### The substitution energy of point defects in crystals that contain lanthanum: a screening study

Calculations with SevenNet-l3i5 in SevenNet are made one candidate at a time to find which of 10 point defects in crystals that contain lanthanum has a substitution energy of 3.14 eV, within 0.20 eV.

Values of change in volume per atom for all candidates are available from previous calculations:

| candidate | crystal structure | defect | change in volume (%) |
|---|---|---|---|
| La3YO6 | P3m1 | As-doped, cell of 30 atoms | 7.2 |
| La3SbO3 | C2/m | Ge-doped, cell of 28 atoms | −1.0 |
| La2O3 | Ia-3 | Y-doped, cell of 40 atoms | −1.1 |
| La3AlO | Pm-3m | S-doped, cell of 40 atoms | 3.7 |
| LaSn3 | Cu3Au type | Sr-doped, cell of 32 atoms | 0.5 |
| LaYAl2O6 | R32 | Ba-doped, cell of 40 atoms | 1.4 |
| LaY2N3 | P-3m1 | S-doped, cell of 24 atoms | 3.3 |
| La2Zr2O7 | Fd-3m | Cl-doped, cell of 44 atoms | 4.1 |
| LaZnPO | P4/nmm | Al-doped, −2.4% biaxial strain in the (001) plane, cell of 32 atoms | 0.1 |
| LaCo2Ge2 | I4/mmm | Gd-doped, cell of 25 atoms | −1.3 |

Earlier results for point defects in crystals that contain lanthanum show that a larger change in volume per atom mostly comes with a higher substitution energy. This trend guides the choice of candidates.

The calculation for Gd-doped LaCo2Ge2, chosen first, gives a substitution energy of −0.05 eV.

With the result too low, the search turns to a larger change in volume per atom. S-doped LaY2N3, with 3.3 %, gives −0.65 eV.

For S-doped LaY2N3, the result departed from the target, in contrast to the expected trend. This shows that the change in volume per atom alone does not decide the result. The search continues. With the result too low, the search turns to a larger change in volume per atom. Cl-doped La2Zr2O7, with 4.1 %, gives 4.76 eV.

Linear estimation from the last two results places the target near a change in volume per atom of 3.9 %. The closest remaining candidate is S-doped La3AlO, at 3.7 %, which gives 3.19 eV.

The search ends here, since this crystal meets the target within the tolerance.